To find the pressure that gives InNi2 (P6_3/mmc) a density of 9.883 g/cm³ (within 0.020 g/cm³), we ran a series of PBEsol calculations in VASP. For this question, the choice is limited to 0, 1.5, 3, 4.5 and 6 GPa, since those are the only settings at which runs are possible.

At 1.5 GPa, the result is 9.640 g/cm³.

The current value is too low, and pressure raises the density. This points to 3 GPa as the next setting. The run gives 9.726 g/cm³.

Drawing a straight line through the last two results, the target falls at about 5.7 GPa. The nearest setting we can use is 6 GPa. It gives 9.892 g/cm³.

That result is close enough to the target, and the search ends.

The runs described above are listed here in the order in which they were carried out.

\begin{tabular}{lr}
\hline
pressure (GPa) & density (g/cm³) \\
\hline
1.5 & 9.640 \\
3 & 9.726 \\
6 & 9.892 \\
\hline
\end{tabular}